The question addressed was at what pressure the maximum zone-centre phonon frequency without LO shift of InN (rock salt) would be 310.37 cm⁻¹, with a tolerance of 4.00 cm⁻¹. It was answered by a series of SevenNet-0 calculations in SevenNet. The calculations were restricted to 0, 3, 6 and 12 GPa, and no other settings were available.

The first run, at 3 GPa, gave 289.86 cm⁻¹. The result fell short of the target. With only one run, the direction of change was not yet known, so a further run was made at 0 GPa, which gave 267.30 cm⁻¹. A linear estimate put the target at approximately 5.7 GPa. The closest setting that could be used was 6 GPa, where the result was 308.86 cm⁻¹. This met the target of 310.37 cm⁻¹ within the tolerance, and no further runs were made.